One at a time, candidates from 8 crystals of space group P6_3mc are calculated with MACE-MPA-0+D3(BJ) in MACE 0.3.16, until one shows a Debye temperature of 329.66 K within 7.00 K.

The mean atomic mass of each candidate is already known and is listed below:

| candidate | mean atomic mass (u) |
|---|---|
| In3AsP2 | 80.2 |
| YInCO | 57.9 |
| YScCO | 40.5 |
| YGaCO | 46.7 |
| NbAlC2 | 36.0 |
| YAlCO | 36.0 |
| NbInC2 | 57.9 |
| NaLi2Sb | 39.7 |

In earlier results for crystals of space group P6_3mc, mean atomic mass and Debye temperature have mostly moved in opposite directions, a higher mean atomic mass going with a lower Debye temperature. This helps decide which candidate to try.

The first candidate is YGaCO, with a Debye temperature of 489.97 K.

The result is above the target. The next candidate, NbInC2, has a higher mean atomic mass of 57.9 u and gives 328.02 K.

Since the value is within the tolerance, this crystal is the answer, and no further crystals need to be checked.